# Setting the transverse strain of MoSeS (R3m) through the strain along [11-20] under uniaxial stress

Here is the question. At which strain along [11-20] under uniaxial stress does the transverse strain of MoSeS (R3m) reach −0.238 %, within 0.040 %? We answer it with PBE+D3(BJ) calculations in GPAW. The catch is that runs exist for -2, -1, +1 and +2 % and for nothing in between.

At +2 %, the first run gives −0.460 %. Right now we are too low. From physics, a crystal that is stretched in one direction usually shrinks across it. So the next run should use −1 %. That run gives 0.221 %. Use the last two points for a linear estimate. That gives about +1.0 %. The available setting nearest to it is +1 %, with −0.227 %. This is close enough to −0.238 %. We are done, after three runs.